Of 17 crystals of space group P4mm that contain copper, one is sought whose shear modulus comes to 17.4 GPa, within 1.0 GPa. Each candidate is calculated in turn with SevenNet-0 in SevenNet. The table gives the formation energy of the candidates, known from earlier calculations.

| candidate | formation energy (eV/atom) |
|---|---|
| TiNbAl5Cu2Rh5 | -0.7591 |
| Co2Cu4PdPt | 0.0365 |
| Al5Ni3CuIr | -0.6492 |
| Co2Ni3Cu3 | 0.0527 |
| Fe2Co3Cu3 | 0.1052 |
| Co2Cu4PtRu | 0.0759 |
| ZrHfCu6B | -0.0698 |
| Li2Cu4BiAsO8 | -1.0827 |
| Al5Ni3CuRu | -0.6181 |
| HfTiCu3 | -0.1363 |
| Nb2Al5Cu2Rh5 | -0.6997 |
| Co2CuPd | 0.0404 |
| TiAlCoCu | -0.4451 |
| Al5Ni3CuRh | -0.6742 |
| Al5CoNi3Cu | -0.5830 |
| MnAlInCu | -0.0694 |
| NiCu2Ag | 0.1027 |

The search is guided by a trend seen in earlier results for crystals of space group P4mm that contain copper: where the formation energy is higher, the shear modulus is mostly higher as well. The search starts with Co2Cu4PtRu, which gives 39.6 GPa. The result is too high. A crystal with a lower formation energy follows, TiNbAl5Cu2Rh5 at -0.7591 eV/atom, and gives 29.3 GPa. Too high, so the search moves to a lower formation energy. The choice is Li2Cu4BiAsO8, with -1.0827 eV/atom, which gives 16.9 GPa. Li2Cu4BiAsO8 meets the target with 16.9 GPa, after three runs.